The task is to find, among 11 crystals of space group P6/mmm, a crystal with a Debye temperature of 1035 K. The tolerance is 30 K. The calculations use PET-OMAD-S in UPET, one candidate at a time. For every candidate, the mean atomic mass is known beforehand. The following table gives it.

| candidate | mean atomic mass (u) |
|---|---|
| CaPt5 | 169.2 |
| HfBe5 | 37.3 |
| AlB2 | 16.2 |
| MgB2 | 15.3 |
| YB2 | 36.8 |
| LaGa2 | 92.8 |
| CaMg10Cd | 33.0 |
| SrGa2Ir3 | 134.0 |
| BaPd5 | 111.6 |
| InAg | 111.3 |
| HfNbB4 | 52.4 |

Among crystals of space group P6/mmm, a higher mean atomic mass mostly goes with a lower Debye temperature. Earlier results show this. We use it to choose the next candidate. First, LaGa2 is calculated. Its Debye temperature is 283 K. This result is too low. A crystal with a lower mean atomic mass is tried next. That is AlB2, with a mean atomic mass of 16.2 u. It gives 933 K. Since the result is too low, the next candidate has a lower mean atomic mass. It is MgB2, whose mean atomic mass is 15.3 u. The calculation gives 1045 K. The result lies within the tolerance. So this is the crystal sought.